### Searching crystals of space group R3m for a given band gap

Problem: which of the 11 crystals of space group R3m has a band gap of 1.26 eV, to within 0.06 eV? The band gap is calculated with rVV10 in VASP, one candidate at a time. Structural relaxation had been carried out beforehand with PBEsol.

Known values of mean atomic mass for the candidates:

\begin{tabular}{lr}
\hline
candidate & mean atomic mass (u) \\
\hline
TaWCN & 98 \\
Al4GaAs5 & 55 \\
TaVCN & 64 \\
CsRb7O4 & 66 \\
Si3Ge5Sn2 & 68 \\
Al4GaSb5 & 79 \\
Al4GaP5 & 33 \\
ZrTaCN & 75 \\
HgCdTe2 & 142 \\
KLaBrN & 68 \\
Zn3Hg2S5 & 76 \\
\hline
\end{tabular}

We are guided by earlier results for crystals of space group R3m: where the mean atomic mass is higher, the band gap is mostly smaller.

1. Starting with ZrTaCN, the calculated band gap is 0.00 eV.
2. Too low. We therefore take Al4GaP5, whose mean atomic mass is lower (33 u), and obtain 1.57 eV.
3. The linear estimate for the mean atomic mass is about 41 u. The nearest candidate left is Al4GaAs5 (55 u), giving 1.15 eV.

Result: no crystal found. On the evidence so far and the rule behind the search, the mean atomic mass of the crystal sought is expected to lie between 33 u and 55 u. The remaining candidates all fall outside this range. For reference, the closest value was 1.15 eV, obtained for Al4GaAs5.